The search concerned 13 crystals of space group Pm. A maximum zone-centre phonon frequency without LO shift of 411 cm⁻¹, with a tolerance of 9 cm⁻¹, was to be found, and the candidates were calculated one at a time at the SevenNet-0+D3(BJ) level with SevenNet. The bulk modulus of each candidate is known from earlier calculations and is listed below.

| candidate | bulk modulus (GPa) |
|---|---|
| HfSn3SeS7 | 32.19 |
| Ga3In5Se5S3 | 33.32 |
| Mo4TeSe7 | 57.68 |
| Mg3Zn4CdO8 | 126.15 |
| Mo2TeSeS2 | 55.51 |
| ZrHfSn2S8 | 38.25 |
| Al8As3P5 | 88.65 |
| Mo4Te3Se5 | 52.17 |
| ScBi2SbTe4Se2 | 37.20 |
| Ga2BiSbTe6 | 27.47 |
| GaIn3Se4 | 31.95 |
| MgCd2HgTe4 | 38.44 |
| GaIn3Se2S2 | 31.89 |

Earlier results for crystals of space group Pm show that those with a higher bulk modulus mostly have a higher maximum zone-centre phonon frequency without LO shift. This is used to guide the choice of candidates. The first candidate was MgCd2HgTe4, for which a maximum zone-centre phonon frequency without LO shift of 252 cm⁻¹ was obtained. Since the last result was too low, a candidate with a higher bulk modulus was taken. For Mo4TeSe7 (57.68 GPa), 346 cm⁻¹ was obtained. The value falls short of the target. Accordingly, Al8As3P5, whose bulk modulus is higher at 88.65 GPa, was calculated next and yielded 414 cm⁻¹. The target of 411 cm⁻¹ is thus met within the tolerance, and the search is concluded after three runs.